Among 12 crystals that contain lithium we look for a crystal whose maximum zone-centre phonon frequency without LO shift is 355.4 cm⁻¹ to within 7.0 cm⁻¹. Each candidate is calculated separately with PBEsol, using GPAW 26.7.0.

Earlier calculations give the following values of mean nearest-neighbour distance for the candidates.

```
candidate         structure  mean nearest-neighbour distance (Å)
LiAl2Pd             Heusler                               2.6247
LiCdPd2             Heusler                               2.6965
BaLiH3     cubic perovskite                               2.1428
Li2TiAl             Heusler                               2.6670
LiAgS2                 Pnnm                               2.4376
RbLi4La              P6/mmm                               3.2765
LiCd                  Fd-3m                               2.8559
BaLi2Ga2             I4/mmm                               2.7637
LiMgPtSn              F-43m                               2.7797
LiInSe2                P3m1                               2.5161
Na3LiS4               P-6m2                               2.4767
Li4TiNb3              Im-3m                               2.6879
```

For crystals that contain lithium, earlier results suggest that a larger mean nearest-neighbour distance usually comes with a lower maximum zone-centre phonon frequency without LO shift, so the choice follows that trend.

1. For Li2TiAl, chosen first, the result is 473.1 cm⁻¹.
2. A candidate with a larger mean nearest-neighbour distance should bring the value down. The next one is LiCd, whose mean nearest-neighbour distance is 2.8559 Å, and it gives 339.1 cm⁻¹.
3. A straight line through the last two results puts the target at a mean nearest-neighbour distance of about 2.8329 Å. Of the remaining candidates, LiMgPtSn comes nearest (2.7797 Å) and gives 351.9 cm⁻¹.

With a result this close to 355.4 cm⁻¹, this crystal is the one looked for, and the search is complete.